Search over biaxial strain in the (100) plane for a target mean nearest-neighbour distance in Ba2SrTi3O9 (P4mm)

This search fixes the biaxial strain in the (100) plane for which Ba2SrTi3O9 (P4mm) reaches a mean nearest-neighbour distance of 2.0820 Å, give or take 0.0008 Å. Calculations: PBEsol, Quantum ESPRESSO. We can run the calculations only at -1.5, 0, +1.5 and +3 %.

We begin with 0 %, which yields 2.0804 Å. That is too low, and one run does not show which way to go. A second run at −1.5 % gives 2.0843 Å. Neither −1.5 % nor 0 % gives a result within the tolerance of the target value, although 2.0820 Å lies between them and the two settings are neighbours. 0 % is closer, at 2.0804 Å. Drawing a straight line between the two results, the target falls at about −0.6 %.